## Target mean nearest-neighbour distance of GdN (rock salt) and the corresponding thickness of a film with (001) faces

A mean nearest-neighbour distance of 2.40 Å, within 0.01 Å, was sought for GdN (rock salt) by varying the thickness of a film with (001) faces. All runs were performed with PBEsol in VASP. Only the values 4.9, 9.8, 14.8 and 19.7 Å can be sampled in the calculations.

The search was begun at 4.9 Å, where 2.24 Å was obtained.

Since the first run, at the outermost setting, gave too low a value, only one direction was left open. Accordingly, 9.8 Å was examined next, and 2.34 Å was obtained.

The direction proved correct but the step too small, and a further run at 14.8 Å gave 2.38 Å.

The change was in the correct direction but insufficient. A run at 19.7 Å, further along, gave 2.40 Å.

As this falls within the tolerance, no further settings were examined.

The calculations described above are collected in the table that follows, in the order in which they were made.

```
thickness (Å),mean nearest-neighbour distance (Å)
4.9,2.24
9.8,2.34
14.8,2.38
19.7,2.40
```